At which strain along [110] under uniaxial stress does the band gap of LaTeCl (P4/nmm) reach 0.892 eV, within 0.008 eV? We answer this with SCAN calculations in VASP. You can only run the calculation at the following settings: -3.6, -2.4, -1.2 and 0 %.

Our first run is at -2.4 %. The result is 0.918 eV.

This value is above the target. With only one point, the direction is not yet clear, so we try -3.6 % next and get 0.876 eV.

No setting reaches the target. The neighbouring settings -3.6 % and -2.4 % give results on either side of 0.892 eV, but neither is within the tolerance. The closest is -3.6 %, with 0.876 eV. A straight line between the two results reaches 0.892 eV at about -3.1 %.